Nb3Sb (Pm-3n): volume per atom controlled by strain along [001] under uniaxial stress

The question is which strain along [001] under uniaxial stress gives Nb3Sb (Pm-3n) a volume per atom of 17.670 Å³, allowing 0.020 Å³. It is settled by PBEsol calculations in GPAW. Of all possible settings, only -3.6, -2.4, -1.2 and 0 % are covered by calculations.

The search begins at 0 %, with a result of 17.873 Å³. At this point the value is too high. From physics, stretching a crystal usually gives it more volume, so −2.4 % comes next, with a result of 17.668 Å³.

Here the result is close enough to 17.670 Å³ to fall within the tolerance, which ends the search. For exactly 17.670 Å³, interpolating between runs gives a setting of about −2.38 %.